Using PBE+D3 in CP2K, I searched for the biaxial strain in the (0001) plane at which AlGa3O6 (R3) has a minimum direct gap of 3.063 eV, within 0.030 eV. The answer has to come from runs at -2, -1, 0, +1 and +2 %, as I cannot run at any other setting.

The first run, at 0 %, gives 3.197 eV. That is too high, and one run does not show which way to go, so I made a second run at +2 %. It gives 2.801 eV. A straight line through the two latest runs points to about +0.7 %. The nearest available setting is +1 %, where I obtained 3.049 eV. The result meets the target of 3.063 eV within the tolerance, so the search ends after three runs.